At what pressure does the density of W3MoO12 (I4mm) come to 6.12 g/cm³, within a tolerance of 0.02 g/cm³? Calculations with MACE-MPA-0 in MACE 0.3.16 are used to find out. For this question the available runs cover 0, 3, 6 and 12 GPa only.

Starting at 6 GPa, the calculation gives 6.22 g/cm³.

The value so far is too high, and since pressure raises the density, the next setting to try is 3 GPa, which gives 6.12 g/cm³. The result lies within the allowed deviation from the target, so the search ends after two runs.